# Target mean nearest-neighbour distance of SiC (P6_3mc): search over the biaxial strain in the (0001) plane

This search seeks the biaxial strain in the (0001) plane for which the mean nearest-neighbour distance of SiC (P6_3mc) equals 1.901 Å within 0.001 Å. All runs are PBE calculations in VASP 6.6.1. Only the settings -1.6, -0.8, 0, +0.8 and +1.6 % are available for calculation.

A first calculation at 0 % gives 1.895 Å.

The search has so far given a value that is too low. We used the fact that stretching a crystal usually moves its atoms apart to choose the next setting. That setting is +0.8 %. The result is 1.901 Å.

This is within the tolerance. The search is complete.